Using PBEsol in SIESTA 5.4.2, we seek the strain along [111] under uniaxial stress for which the density of ZnTe (zinc blende) comes to 5.44 g/cm³, allowing a tolerance of 0.01 g/cm³. Because the runs could be performed only at 0, +1, +2 and +3 %, the search for the wanted value is restricted to these settings.

At 0 %, the initial run gives 5.53 g/cm³.

The value so far was too high. Because stretching a crystal usually lowers its density, the next run used +1 %, which gave 5.50 g/cm³.

The straight line through the two latest points crosses the target at about +3.0 %, and the nearest available setting, +3 %, yields 5.44 g/cm³.

This meets the target of 5.44 g/cm³ within the tolerance, and the search stops.